# Searching films with (0001) faces for a chosen surface energy

Here the goal is a surface energy of 2.05 J/m², to within 0.09 J/m², and the candidates are 14 films with (0001) faces. Using PET-OMAD-S in UPET, we calculate them one at a time.

The mean nearest-neighbour distance of every candidate is known from previous calculations. Here they are:

```
candidate	crystal structure	film	mean nearest-neighbour distance (Å)
Ga3Pt2(0001)	P-3m1	10.5 Å	2.5575
Ge3N4(0001)	P6_3/m	7.8 Å	1.7941
TaSiGe(0001)	P3_212	4.4 Å	2.5395
Mn3Ir(0001)	P6_3/mmc	8.0 Å	2.3527
GaInO3(0001)	R-3	9.4 Å	1.9860
LiAg2(0001)	P-3m1	13.7 Å	2.7238
Al3In(0001)	P6_3/mmc	5.1 Å	2.8922
Hf3Sb(0001)	P6_3/mmc	7.7 Å	3.0376
HgSn3(0001)	P6_3/mmc	8.2 Å	3.1869
Cu(0001)	hcp	8.3 Å	2.5117
AlP(0001)	R-3m	6.6 Å	2.2279
ZnAlGa(0001)	R-3m	13.8 Å	2.5575
Sn3N4(0001)	P6_3/m	3.4 Å	2.0162
Ru(0001)	hcp	8.5 Å	2.5508
```

Previous results give us a rule of thumb for films with (0001) faces. When their mean nearest-neighbour distance is larger, their surface energy is mostly lower, and this guides the choice.

The search begins with Al3In(0001), giving 0.60 J/m².

The result is below the target, so we turn to a crystal with a smaller mean nearest-neighbour distance, namely AlP(0001) (2.2279 Å), which gives 0.86 J/m².

Since the value falls short, we look for a smaller mean nearest-neighbour distance and choose Ge3N4(0001), with 1.7941 Å. Its result is 2.10 J/m².

The answer is Ge3N4(0001), at 2.10 J/m², found in three runs.